# Band gap of SrTe (rock salt) as a function of thickness of a film with (110) faces

For SrTe (rock salt), the thickness of a film with (110) faces is adjusted until the calculated band gap lies within 0.03 eV of 1.45 eV. All runs use PBEsol in GPAW. Only the settings 4.7, 9.4, 14 and 18.7 Å can be computed.

Run 1: at 9.4 Å, result 1.65 eV.

Since the result lies above the target and one run fixes no direction, a further run is made at 14 Å. It yields 1.46 eV. The deviation from 1.45 eV is within the tolerance. The search is complete after two runs.